This search seeks the pressure for which the density of Lu2GaInSe6 (P-6m2) equals 6.638 g/cm³ within 0.030 g/cm³. All runs are PBEsol calculations in VASP. Only the settings 0, 1.5, 3 and 6 GPa are available for calculation.

Run 1 is at 1.5 GPa and gives 6.501 g/cm³.

The last result was too low. The relevant physical fact is that pressure raises the density. Accordingly, 3 GPa was chosen next. This run gave 6.638 g/cm³.

This result matches the target of 6.638 g/cm³ within the tolerance. The search ends here, after two runs.